Among 12 crystals that contain nitrogen, the aim is to find a crystal with an estimated Vickers hardness of 13.8 GPa, within 0.5 GPa. The calculations use PET-MAD-S 1.6 in UPET and treat one candidate at a time.

For each candidate, the formation energy is already known from earlier calculations and is given below.

| candidate | structure | formation energy (eV/atom) |
|---|---|---|
| AlGa3In2N6 | P31m | -0.61 |
| Ga3In2AsN4 | P1 | -0.29 |
| AlGa2P2N | Cm | -0.56 |
| Ge3Sn3N8 | C2 | 0.07 |
| Si3Ge3N8 | Cc | -0.73 |
| Ga2In3N5 | Imm2 | -0.30 |
| In5As4N | R3m | -0.18 |
| Al2Ga2InN5 | Imm2 | -0.91 |
| Al5GaIn2As5N3 | Pm | -0.49 |
| Ga5AsP2N2 | Cm | -0.37 |
| Al3GaB2N6 | P31m | -1.17 |
| InB3N4 | P-43m | -0.30 |

Since earlier results for crystals that contain nitrogen show that those with a higher formation energy mostly have a lower estimated Vickers hardness, the formation energy of each candidate offered a guide to where its estimated Vickers hardness would lie.

Ga3In2AsN4 is calculated first. Its estimated Vickers hardness is 10.4 GPa.

With the value too low, a candidate with a lower formation energy follows. AlGa2P2N, whose formation energy is -0.56 eV/atom, gives 9.7 GPa.

The rule of thumb does not hold for AlGa2P2N, whose result moved away from the target. Other factors besides the formation energy play a part, and the search goes on. With the value too low, a candidate with a lower formation energy follows. Si3Ge3N8, whose formation energy is -0.73 eV/atom, gives 17.6 GPa.

A straight line through the last two results puts the target at a formation energy of about -0.65 eV/atom. Of the candidates left, AlGa3In2N6 comes nearest (-0.61 eV/atom), and it gives 13.6 GPa.

The search ends here, as this crystal is the one that was looked for.